Which of 9 crystals that contain bromine has a maximum zone-centre phonon frequency without LO shift of 381.6 cm⁻¹, within 10.0 cm⁻¹? I calculate the maximum zone-centre phonon frequency without LO shift with LDA in SIESTA, one candidate at a time. From earlier calculations I already know the bulk modulus of each candidate:

| candidate | structure | bulk modulus (GPa) |
|---|---|---|
| Zn2PBr | R3m | 46.4 |
| Mg2AsBr | R3m | 30.2 |
| Ba2LiBrO6 | Fm-3m | 107.5 |
| Mg2PBr | R3m | 33.4 |
| Zn2BiBr | R3m | 36.3 |
| TiSnBr6 | Fm-3m | 31.5 |
| Zn2SbBr | R3m | 40.8 |
| Zn2AsBr | R3m | 43.5 |
| KBa2BrO6 | Fm-3m | 97.5 |

I choose the next candidate using a trend from earlier results: in crystals that contain bromine, a higher bulk modulus mostly comes with a higher maximum zone-centre phonon frequency without LO shift.

1. My first calculation is for Mg2AsBr, and it gives 335.5 cm⁻¹.
2. The value falls short of the target, so I move to Zn2BiBr, whose bulk modulus of 36.3 GPa is higher. The calculation gives 210.3 cm⁻¹.
3. Contrary to the rule of thumb, Zn2BiBr takes the value further from the target. Evidently the bulk modulus does not decide everything, and I continue. To bring the value up, I go to a crystal with a higher bulk modulus: Zn2PBr (46.4 GPa). It gives 378.6 cm⁻¹.

This is the crystal I was looking for, so the search ends here.